# The ionisation energy of films with (11-20) faces and the search for a target value

Here 14 films with (11-20) faces are screened for an ionisation energy of 5.9 eV, within 0.2 eV. The ionisation energy of each candidate is computed separately with HSE06@PBE in GPAW. Each crystal structure had first been relaxed using PBE. For each candidate, the band gap is available from earlier calculations. The table that follows gives these values.

| candidate | crystal structure | film | band gap (eV) |
|---|---|---|---|
| Ge2SnTeSe2(11-20) | P3m1 | 8.3 Å | 1.2 |
| SrSnSe2(11-20) | R-3m | 4.4 Å | 2.7 |
| ZnCd2SeS2(11-20) | P3m1 | 6.2 Å | 2.7 |
| Y2Al2SeO5(11-20) | – | 11 Å, Se at the surface | 3.9 |
| ZnCdHgS3(11-20) | P3m1 | 8.2 Å | 2.3 |
| KYS2(11-20) | R-3m | 10.1 Å | 3.2 |
| AlBPN(11-20) | P3m1 | 6.3 Å | 2.7 |
| LuF3(11-20) | P-3m1 | 3.9 Å | 9.9 |
| Zn3Se2S(11-20) | P3m1 | 6.0 Å | 3.1 |
| Cd2SeS(11-20) | P3m1 | 8.6 Å | 2.5 |
| Cs2O(11-20) | R-3m | 6.4 Å | 1.9 |
| Al2TeC(11-20) | R3m | 11.0 Å | 1.3 |
| RbKGeF6(11-20) | P3m1 | 11.7 Å | 7.6 |
| CdTe(11-20) | wurtzite | 9.3 Å | 2.2 |

The choice of candidates rests on earlier results for films with (11-20) faces. In these, the ionisation energy is mostly higher where the band gap is larger.

The first candidate, ZnCd2SeS2(11-20), gives 6.5 eV. The result is above the target. The next candidate, Cs2O(11-20), has a smaller band gap of 1.9 eV and gives 3.3 eV. Being below the target, this calls for a candidate with a larger band gap. Cd2SeS(11-20), at 2.5 eV, gives 6.6 eV. A straight line through the last two results puts the target at a band gap of about 2.4 eV. Of the crystals left, ZnCdHgS3(11-20) comes nearest (2.3 eV) and gives 6.6 eV. Since the result is too high, CdTe(11-20) is chosen next for its smaller band gap of 2.2 eV. It yields 5.9 eV. With this result, the target of 5.9 eV is met within the tolerance. The crystal sought has thus been found.